The task is to find, among 12 crystals that contain germanium, one with a transverse speed of sound of 2.31 km/s, within 0.08 km/s. Candidates are calculated one by one with SevenNet-l3i5 in SevenNet 0.13.0. Each candidate's mean atomic mass is already available. The table shows it:

```json
[
  {"candidate": "MgZnGeSnO6", "structure": "R3", "mean atomic mass (u)": 38},
  {"candidate": "PbGeO3", "structure": "R3c", "mean atomic mass (u)": 66},
  {"candidate": "ZrGeO4", "structure": "P-42_1m", "mean atomic mass (u)": 38},
  {"candidate": "V4Co2Ni2Si3Ge", "structure": "Fmm2", "mean atomic mass (u)": 50},
  {"candidate": "LaLuMgGe2", "structure": "Cmmm", "mean atomic mass (u)": 97},
  {"candidate": "CaCdGeP2", "structure": "P6_3mc", "mean atomic mass (u)": 57},
  {"candidate": "Si6GeSn5", "structure": "P31m", "mean atomic mass (u)": 70},
  {"candidate": "ZrGe2S2O4", "structure": "P1", "mean atomic mass (u)": 41},
  {"candidate": "Si4Ge3SnC2", "structure": "Cm", "mean atomic mass (u)": 47},
  {"candidate": "Si3Ge3N8", "structure": "R3", "mean atomic mass (u)": 30},
  {"candidate": "Co6Si5Ge", "structure": "Pmm2", "mean atomic mass (u)": 47},
  {"candidate": "Si2GeC", "structure": "P-4m2", "mean atomic mass (u)": 35}
]
```

The choice is guided by earlier results. For crystals that contain germanium, a higher mean atomic mass mostly means a lower transverse speed of sound.

The search begins with LaLuMgGe2. The result is 2.14 km/s. The value falls short. A lower mean atomic mass should help, so PbGeO3 (66 u) is next. It gives 2.55 km/s. Too high. Next comes Si6GeSn5, whose mean atomic mass is higher at 70 u. Its result is 2.49 km/s. The range from 70 u to 97 u is where the wanted mean atomic mass should lie. That range follows from the results so far and the rule that guided the search. It contains no untried candidate. The closest result was 2.14 km/s, for LaLuMgGe2. The search ends here without a match.